**Adjusting the strain along [11-20] under uniaxial stress to reach a target transverse strain in WMoS4 (P-6m2)**

Using GFN1-xTB in tblite 0.8.0, I searched for the strain along [11-20] under uniaxial stress at which the transverse strain of WMoS4 (P-6m2) equals -0.22 %, within a tolerance of 0.04 %. The calculations can only be carried out at -2.4, -1.2, +1.2 and +2.4 %, so the answer is limited to these settings.

A first run at -2.4 % gave a value of 0.41 %.

With the result too high, I relied on the fact that a crystal that is stretched in one direction usually shrinks across it. That points towards +1.2 %, which gave -0.20 %. As this is within the tolerance, no further runs were needed. The search took two runs in total.